Films that contain cobalt screened for a target net spin moment per atom

We look for a crystal with a net spin moment per atom of 0.910 μB, within 0.040 μB, among 10 films that contain cobalt. Candidates are calculated one at a time with PBEsol, using Quantum ESPRESSO 7.5.

The table below lists the density of states near the Fermi level of every candidate, taken from earlier calculations.

| candidate | crystal structure | film | DOS within 0.2 eV of the Fermi level (states/eV per atom) |
|---|---|---|---|
| ZrCoNiSi2(100) | I-4m2 | 3.7 Å | 0.676 |
| CaCo2P2(100) | I4/mmm | 5.7 Å | 0.507 |
| Co2Ru3(111) | – | 11 Å, Co at the surface | 1.165 |
| FeCo5(11-20) | P-6m2 | 7.4 Å | 0.925 |
| CoCu3(110) | P4/mmm | 3.5 Å | 0.672 |
| CoNi6(100) | C2/m | 5.0 Å | 1.511 |
| CoAu(111) | – | 8 Å, Au at the surface | 0.399 |
| VAlFeCo(110) | F-43m | 4.0 Å | 0.885 |
| CoRuSi2(001) | P2_1 | 9.1 Å | 0.483 |
| CoCu(11-20) | R-3m | 4.9 Å | 0.981 |

Since earlier results for films that contain cobalt mostly pair a higher density of states near the Fermi level with a larger net spin moment per atom, the density of states near the Fermi level of each candidate serves as a guide to its net spin moment per atom.

A first calculation for CaCo2P2(100) gives a net spin moment per atom of 0.000 μB. That is too low. A candidate with a higher density of states near the Fermi level is needed, so CoCu(11-20) (0.981 states/eV per atom) comes next and gives 0.882 μB. This is the crystal the search was looking for.